The question here is at which biaxial strain in the (001) plane the density of BaSrTi2O6 (P4mm) reaches 5.634 g/cm³, within 0.010 g/cm³. We answer it with rSCAN calculations in VASP 6.6.1. The available settings are limited to -1.5, 0, +1.5 and +3 %.

The first calculation is done at 0 %. It comes out at 5.587 g/cm³. Our current value is too low, and stretching a crystal usually lowers its density. The search therefore moves to −1.5 %, which gives 5.638 g/cm³. This lies within the tolerance around the target of 5.634 g/cm³, and the search stops after two runs.